The question is which of 10 crystals of three elements has an effective electron mass of 0.206 mₑ, within 0.050 mₑ. We calculate the effective electron mass one candidate at a time, with r2SCAN in VASP 6.6.1.

For each candidate the minimum direct gap is known from earlier calculations, and the values are as follows.

```
candidate,minimum direct gap (eV)
Sr2I2O (Cmmm),3.3
Hf2N2O (C2/m),2.7
HfSiO4 (P-42_1m),3.7
Lu2SnTe (I-42d),0.6
Sc7AlN8 (Fmm2),1.7
LiBC (P6_3/mmc),1.6
Rb3SiH7 (P4/mbm),3.6
KZn4As3 (P4/mmm),0.4
Na3SbO4 (I-43m),3.1
CdPbS2 (P3m1),2.1
```

Earlier results for crystals of three elements show that those with a larger minimum direct gap mostly have a larger effective electron mass, and this guides the choice. Our first choice is Sr2I2O. The result is 0.641 mₑ. We are above the target, so we move to a smaller minimum direct gap and take Hf2N2O (2.7 eV). The result is 1.533 mₑ. The result for Hf2N2O moved away from the target, against the rule of thumb, so the minimum direct gap is not all that counts. We continue with the search. We are above the target, so we move to a smaller minimum direct gap and take KZn4As3 (0.4 eV). The result is 0.216 mₑ. This crystal satisfies the requirement, and we can stop after three runs.